## A search over crystals that contain lead for a chosen bulk modulus

The task is to find, among 11 crystals that contain lead, a crystal whose bulk modulus is 129.69 GPa to within 5.00 GPa. Each candidate is calculated in turn with SevenNet-0+D3(BJ), using SevenNet. Earlier calculations already give the formation energy for each candidate, as listed in the following table.

```
candidate                  formation energy (eV/atom)
CsPbI3 (cubic perovskite)                     -1.2711
In2Pb2O5 (Ima2)                               -1.3556
ScTaPb2O6 (Amm2)                              -2.4465
MgPbO2 (P4mm)                                 -1.6953
SrZr2PbO6 (Cmmm)                              -2.9274
NbAlPb2O6 (Pmm2)                              -2.1770
TaPbSbO6 (F-43m)                              -1.9464
Ba3ZrPb2O9 (P-3m1)                            -2.3428
La2ZrPbO6 (P2_1/c)                            -2.9400
Ba2HfPbO6 (P4/mmm)                            -2.6658
Ba4Hf2TiPbO12 (I4/mmm)                        -3.0134
```

We can guide the search with a trend seen in earlier results for crystals that contain lead: where the formation energy is higher, the bulk modulus is mostly lower.

The calculation for Ba3ZrPb2O9, our first candidate, yields 115.57 GPa. Because the value is below the target, we look for a lower formation energy and take ScTaPb2O6 (-2.4465 eV/atom). Its result is 112.43 GPa. The result for ScTaPb2O6 moved away from the target, against the rule of thumb, so the formation energy is not all that counts. We continue the search. Because the value is below the target, we look for a lower formation energy and take Ba2HfPbO6 (-2.6658 eV/atom). Its result is 130.68 GPa. The search among the crystals is complete, since this one meets the target of 129.69 GPa.